The aim is to find, among 12 crystals that contain ruthenium, a crystal whose elastic constant C12 is 113.20 GPa to within 6.00 GPa. Candidates are calculated one after another using MACE-MPA-0 in MACE 0.3.16. Values of the formation energy, known from earlier calculations, are listed for all candidates below.

| candidate | formation energy (eV/atom) |
|---|---|
| Ca2AlRuO6 (Fm-3m) | -2.4192 |
| Ni5Ru2Si2Ge2 (P3m1) | -0.2749 |
| CaRu2O6 (P-31m) | -1.5675 |
| AlRuBi2O6 (R-3) | -1.6111 |
| Ti2Ru2AsP (P-6) | -0.8684 |
| NiRu2SiGe2 (P3m1) | -0.2044 |
| PdRuGe (P6_3/mmc) | -0.1257 |
| RbRu2BiO6 (P4/mmm) | -1.1764 |
| RuMoN2 (P-3m1) | 0.1004 |
| BaRu2PbO6 (P4/mmm) | -1.4624 |
| RbLaRu2O6 (P4/mmm) | -1.8104 |
| Co3Ni3Ru2 (P4mm) | 0.1404 |

In earlier results for crystals that contain ruthenium, the formation energy and the elastic constant C12 mostly rise together, so that a higher formation energy tends to accompany a higher elastic constant C12. This informs the choice of candidate.

For the first candidate, PdRuGe, the elastic constant C12 comes out as 283.12 GPa.

The value lies above the target. Moving to a lower formation energy, the next choice is Ca2AlRuO6 (formation energy: -2.4192 eV/atom), with the result 111.27 GPa.

After two runs, Ca2AlRuO6 is found to meet the target of 113.20 GPa, with 111.27 GPa.